Finding a crystal with a set shear modulus among crystals that contain lanthanum

The question is which of 10 crystals that contain lanthanum has a shear modulus of 42 GPa, within 1 GPa. The shear modulus is calculated with PBE+D3(BJ) in VASP, one candidate at a time.

Input data: the volume per atom of each candidate, from earlier calculations.

\begin{tabular}{lrr}
\hline
candidate & structure & volume per atom (Å³) \\
\hline
La2Se3 & R-3m & 31.898 \\
La3In & Cu3Au type & 30.989 \\
LaYGeI2 & R3m & 34.037 \\
LaAs & rock salt & 28.672 \\
LaAsI6 & R3 & 40.940 \\
La3Sn & Cu3Au type & 30.549 \\
LaAlTe3 & P3m1 & 34.739 \\
LaYI6 & R3 & 43.579 \\
LaYGeI2 & P2/m & 34.030 \\
La3Pb & Cu3Au type & 31.267 \\
\hline
\end{tabular}

Earlier results for crystals that contain lanthanum show a trend. Those with a larger volume per atom mostly have a lower shear modulus. This guides the choice of candidates.

1. First, La3In is tried. Its shear modulus is 21 GPa.
2. The last result is too low. A crystal with a smaller volume per atom is next. This is LaAs, with a volume per atom of 28.672 Å³. It gives 42 GPa.

The tolerance is met. This crystal is the result of the search.